Using VASP with r2SCAN-L, we search for the share of Pt replaced by Pd at which CrPt3 (Cu3Au type) has a density of states near the Fermi level of 1.22 states/eV per atom, to within 0.01 states/eV per atom. Structural relaxation was done in a separate step with PBEsol, ahead of these calculations. Runs can be done at 0, 33.3, 50, 83.3 and 100 %, but not at any setting in between or beyond.

A first calculation at 0 % yields 1.09 states/eV per atom. The value from the first run, taken at one end of the settings, is too low. Settings on one side are all that is left to try. Next comes 50 %, giving 1.15 states/eV per atom. The last step went the right way but not far enough, so the next run is at 83.3 %, further on. It gives 1.21 states/eV per atom. That meets the target of 1.22 states/eV per atom. The search is complete after three runs.